The aim was to find the pressure at which the Young's modulus of ScB2 (P6/mmm) reached 569.65 GPa within 6.00 GPa. This was determined from PBEsol calculations in VASP. The grid of settings comprised 0, 5, 10, 15 and 20 GPa only.

At 0 GPa, the initial calculation yielded 454.29 GPa. Since the result from the extreme setting used first was too low, all remaining candidates lay on one side of it. The run with 10 GPa followed and yielded 512.65 GPa.

The straight line through the previous two runs crossed the target at about 19.8 GPa. At 20 GPa, the setting nearest to this, the value was 565.94 GPa. This was within the tolerance, and the search ended.